The objective is a volume per atom of 22.758 Å³ for AlGa2P3 (C222), to within 0.070 Å³, by adjusting the biaxial strain in the (010) plane. Each run is a GFN1-xTB calculation in tblite 0.8.0. Calculations are available only at the following settings: -3, -1.5, 0, +1.5 and +3 %.

The starting point is 0 %. The result there is 22.102 Å³. With the result too low, the next setting is chosen on the side indicated by physics: stretching a crystal usually gives it more volume. The run at +1.5 % returns 22.428 Å³. The linear estimate based on the last two runs is approximately +3.0 %. The closest setting that can be used is +3 %, and it yields 22.740 Å³. This is within the tolerance of the target, and the search ends.